The target is a volume per atom of 22.536 Å³, with a tolerance of 0.700 Å³, among 9 crystals of space group P3m1. Each candidate is calculated separately with PBEsol+U in Quantum ESPRESSO. The table below gives the known mean atomic mass of each candidate.

| candidate | mean atomic mass (u) |
|---|---|
| HgZnTe2 | 130 |
| ZnHgSe2 | 106 |
| ZnHgS2 | 83 |
| Zn2BeSeS2 | 47 |
| MgZnO2 | 30 |
| BaTiO3 | 47 |
| BaTiSe3 | 84 |
| MgZnSeS | 50 |
| BaTiTe3 | 114 |

For crystals of space group P3m1, earlier results link a higher mean atomic mass to a larger volume per atom in most cases. This is used to pick the next candidate.

For BaTiTe3, the first candidate, the result is 32.785 Å³.

The result is above the target, so I moved to a crystal with a lower mean atomic mass, namely Zn2BeSeS2 at 47 u. It gives 18.666 Å³.

Since the value falls short, a candidate with a higher mean atomic mass comes next. That is MgZnSeS (50 u), which gives 22.467 Å³.

That result is within the tolerance of the target, so this is the crystal the search was after.